Matching a prescribed minimum direct gap within a set of crystals of space group I4_1/a

To find which of 9 crystals of space group I4_1/a reaches a minimum direct gap of 4.28 eV within 0.10 eV, the candidates are calculated one by one with LDA in GPAW 26.7.0. Before these calculations, all structures were relaxed with r2SCAN. Listed below is the mean atomic mass of each candidate, which is already known.

```
candidate  mean atomic mass (u)
BaWO4                        64
NbO2                         42
ZnCu2O4                      37
ScVO4                        27
HfGeO4                       53
ZrHfO4                       56
YVO4                         34
CaCu2O4                      33
LuVO4                        48
```

Earlier results for crystals of space group I4_1/a show that those with a higher mean atomic mass mostly have a larger minimum direct gap. This guides the choice among the candidates. With YVO4 as the first candidate, the result is 2.72 eV. The result is too low, so the next candidate should have a higher mean atomic mass: LuVO4, at 48 u, which gives 2.49 eV. The result for LuVO4 moved away from the target, against the rule of thumb, so mean atomic mass is not all that counts. The search continues. Since the value is too low, a crystal with a higher mean atomic mass is chosen next. This is ZrHfO4, with 56 u, and it gives 4.24 eV. With this result inside the tolerance, the search among crystals ends after three runs.